To find the thickness of a film with (100) faces that brings the band gap of WO3 (P4/ncc) to 2.651 eV, within a tolerance of 0.080 eV, a sequence of PBE calculations was run with SIESTA. In practice this question can only be addressed at 5.3, 8, 10.7 and 13.4 Å, since these are the only settings at which runs are possible.

Starting at 13.4 Å, one obtains 0.963 eV.

A value that is too low at the very end of the range leaves only the settings on one side to be tried, and the search accordingly moved to 10.7 Å, where the result was 1.352 eV.

Continuing in the same direction, the next run at 8 Å returns 1.781 eV.

The previous step fell short, though in the correct direction, and a run at 5.3 Å beyond it gives 2.608 eV.

The result is therefore close enough to the target, and the search concluded after four runs.